**A target formation energy among crystals of space group Cmmm**

Among 11 crystals of space group Cmmm, we look for one with a formation energy of -0.87 eV/atom ± 0.06 eV/atom. Candidates are calculated one by one with PET-OMAD-S in UPET. The following table gives the mean atomic mass, already known, for each candidate.

```
candidate	mean atomic mass (u)
Ag6ICl5	79.3
Sc7GaN8	31.0
RuMo3Si8	51.1
ZrHfS4	66.3
Sc7AlN8	28.4
Sc7BN8	27.3
CaCu2Pt3	125.4
Ir3RuSi8	75.2
NbVS4	45.3
Hf2AlGa	113.4
Cs2Pb2BrCl5	93.7
```

Among crystals of space group Cmmm, a higher mean atomic mass has mostly gone with a higher formation energy in earlier results, and the search uses this.

The first calculation, for Ir3RuSi8, gives a formation energy of -0.51 eV/atom. Since the value exceeds the target, we pick RuMo3Si8, with a lower mean atomic mass of 51.1 u. Its result is -0.25 eV/atom. The result for RuMo3Si8 moved away from the target, against the rule of thumb, so the mean atomic mass is not all that counts. The search continues. Since the value exceeds the target, we pick Sc7AlN8, with a lower mean atomic mass of 28.4 u. Its result is -1.97 eV/atom. Drawing a straight line through the last two points gives a mean atomic mass of about 42.9 u for the target. NbVS4, with 45.3 u, is the nearest remaining candidate and gives -0.90 eV/atom. With this result, the crystal fits the target of -0.87 eV/atom, and no further candidates are needed. The search took four runs.